# Setting the lattice parameter a of ZnCdW2O8 (P2) through the pressure

The aim here is to find the pressure at which ZnCdW2O8 (P2) has a lattice parameter a of 4.715 Å, within 0.010 Å, using PBEsol calculations in VASP 6.6.1. No intermediate settings are available, as runs are limited to 0, 5, 10 and 20 GPa.

Starting at 0 GPa gives a value of 4.838 Å.

At this point the result is too high. It is known that pressure usually shortens the lattice parameters, so the search moves to 10 GPa, obtaining 4.744 Å.

The change was in the right direction but too small, so we go further, to 20 GPa, which yields 4.680 Å.

No setting meets the tolerance. The target of 4.715 Å lies between the results for the neighbouring settings 10 GPa and 20 GPa, but neither is close enough. The nearer is 10 GPa, at 4.744 Å. A straight line between the two results reaches the target at about 14.5 GPa.

The following table records each of the runs in turn, from first to last.

```
pressure (GPa)  a (Å)
0               4.838
10              4.744
20              4.680
```